The question addressed here is which of 14 crystals that contain bismuth reaches a maximum zone-centre phonon frequency without LO shift of 153.87 cm⁻¹, allowing a deviation of 10.00 cm⁻¹. Candidates were calculated singly with PET-OMAD-S+D3(BJ) in UPET. The known mean atomic masses of the candidates are as follows.

| candidate | mean atomic mass (u) |
|---|---|
| SnBiSbSe4 (I-4m2) | 109.3 |
| Cd3Bi2S2Cl8 (C2/m) | 73.5 |
| BiPS4 (I-4) | 61.4 |
| Bi2TeSeS (R3m) | 131.3 |
| BiSbTeSe2 (C2/m) | 123.3 |
| Bi2TeSe (P3m1) | 156.1 |
| BiSb3Te4Se2 (Pm) | 124.3 |
| ScBi2SbS6 (R3m) | 77.7 |
| GaWBiO6 (P312) | 62.1 |
| Bi2S3 (R-3m) | 102.8 |
| YBi2SbS6 (Cm) | 82.1 |
| Mg3BiAs2P (P-6m2) | 66.1 |
| Mg3Bi2S2Cl8 (C2/m) | 55.9 |
| AlInBiP (Pm) | 95.4 |

Among crystals that contain bismuth, a higher mean atomic mass has in earlier results mostly gone together with a lower maximum zone-centre phonon frequency without LO shift, and the search makes use of this.

A first calculation on Bi2TeSeS yields 225.79 cm⁻¹. The value lies above the target. Bi2TeSe, whose mean atomic mass is higher at 156.1 u, is therefore calculated next and gives 160.41 cm⁻¹. The result falls within the tolerance, so this crystal is the one that was looked for, and the search ends after two runs.